A surface energy of 0.89 J/m², within 0.08 J/m², is wanted from one of 14 films that contain tungsten. Calculations with PBE in VASP test the candidates one after another. Each candidate's mean nearest-neighbour distance, taken from earlier calculations:

| candidate | crystal structure | film | mean nearest-neighbour distance (Å) |
|---|---|---|---|
| Nb2WMo2(110) | C2/m | 8.5 Å | 2.64 |
| HfWO4(010) | Cmmm | 3.5 Å | 2.00 |
| Ta3WO8(010) | Cmmm | 7.1 Å | 1.97 |
| TaWSi4(100) | Cmmm | 9.2 Å | 2.59 |
| ZrHfWN3(010) | Imm2 | 6.7 Å | 2.17 |
| AgW2(11-20) | CdI2 type | 6.9 Å | 2.65 |
| WMoSi4(100) | C2/m | 7.9 Å | 2.55 |
| WP2(100) | C2/m | 11.2 Å | 2.42 |
| AlWCN(11-20) | P3m1 | 4.7 Å | 1.90 |
| VWC(100) | Pmn2_1 | 4.4 Å | 1.99 |
| PdWSi(010) | Pnma | 3.6 Å | 2.42 |
| VW3Si8(010) | Immm | 11.8 Å | 2.55 |
| NiWO4(001) | P2/c | 5.0 Å | 1.82 |
| ZrWN2O2(010) | Pc | 15.3 Å | 1.94 |

In films that contain tungsten, a larger mean nearest-neighbour distance tends to come with a higher surface energy. Earlier results show this, and it steers the next pick. The first candidate is VWC(100). Its surface energy comes out as 3.41 J/m². We need to come down, so we choose NiWO4(001), whose mean nearest-neighbour distance is smaller, at 1.82 Å. This gives 0.86 J/m². So this crystal is the one. The search took two runs.